The aim was to find, among 15 point defects in crystals that contain tin, one whose maximum gap near the Fermi level is 0.940 eV to within 0.090 eV. I used PBE in VASP 6.6.1 and calculated one candidate at a time. Values of the distance to the site's neighbours from earlier calculations are available for all candidates. They are listed here.

```
candidate,crystal structure,defect,mean distance to neighbours (Å)
SiSn3O8,Cmmm,"Sb-doped, cell of 24 atoms",2.0894
SiGeSnN4,Pm,"Sb-doped, cell of 28 atoms",2.0510
Cd2SnO4,Imma,"Bi-doped, cell of 28 atoms",2.2765
SnO2,I4_1/amd,"Pd-doped, cell of 30 atoms",2.0366
MgSnAs2,I-42d,"Ga-doped, cell of 32 atoms",2.5025
SnSe2O6,Pa-3,"In-doped, cell of 36 atoms",2.1745
Si2SnC3,Imm2,"P-doped, cell of 30 atoms",2.1899
HfTiSn2S8,C2/m,"Sb-doped, cell of 24 atoms",2.5303
HfTiNi2Sn2,Pmn2_1,"Bi-doped, cell of 24 atoms",2.9048
HfSnO4,Pmn2_1,"In-doped, cell of 24 atoms",2.1737
MgCdSn2O6,R3,"Sb-doped, cell of 40 atoms",2.0667
GeSnO4,P2_1/c,16.7% In,2.1490
CaSnB2O6,R-3,"Ga-doped, cell of 40 atoms",2.0312
SnSiO4,Cmmm,"Ag-doped, cell of 24 atoms",2.1073
BaSnO3,cubic perovskite,"In-doped, cell of 40 atoms",2.1610
```

I relied on a trend seen in earlier results for point defects in crystals that contain tin: where the distance to the site's neighbours is larger, the maximum gap near the Fermi level mostly falls.

The first candidate is Sb-doped MgCdSn2O6, and its maximum gap near the Fermi level comes out as 1.401 eV. That is too high, so I turned next to a crystal with a larger distance to the site's neighbours: P-doped Si2SnC3, whose distance to the site's neighbours is 2.1899 Å. It gives 0.670 eV. The linear estimate from the last two results is a distance to the site's neighbours of about 2.1444 Å. Among the remaining crystals, GeSnO4 with 16.7% In with 2.1490 Å is nearest, and its result is 0.871 eV. This crystal meets the target of 0.940 eV, and I ended the search here.